### Finding the strain along [111] under uniaxial stress that gives GeC (zinc blende) a chosen electronic permittivity

We want the strain along [111] under uniaxial stress at which GeC (zinc blende) has an electronic permittivity of 8.14, within 0.01. To find it, runs are made with PBE in Quantum ESPRESSO. The choice of settings is limited to 0, +1.2, +2.4 and +3.6 %, and no further values can be calculated.

The first run, at 0 %, gives 8.05. With the first run already at an end of the range and its value too low, there was just one direction left to go. Moving that way to +1.2 % gave 8.13. The result falls within the tolerance, so no further runs are needed. In all, two runs were made.